A search for a target mean nearest-neighbour distance of AlGaIn2Sb4 (Pmm2) by adjusting the strain along [010] under uniaxial stress

The aim is to find the strain along [010] under uniaxial stress at which the mean nearest-neighbour distance of AlGaIn2Sb4 (Pmm2) reaches 2.6861 Å, within 0.0008 Å. Calculations with LDA in VASP are used to answer this. The choice is limited to -2, -1, 0, +1 and +2 %, because runs were possible only at these settings.

We start at 0 %, which gives 2.6836 Å.

Up to this point the value was too low. It is known that stretching a crystal usually moves its atoms apart, so the search moved to +1 % and obtained 2.6876 Å. Settings 0 % and +1 % are neighbours, and their results bracket 2.6861 Å. Since neither result falls within the tolerance, no setting was found. The closest result, 2.6876 Å, belongs to +1 %. A linear estimate places the target at about +0.6 %.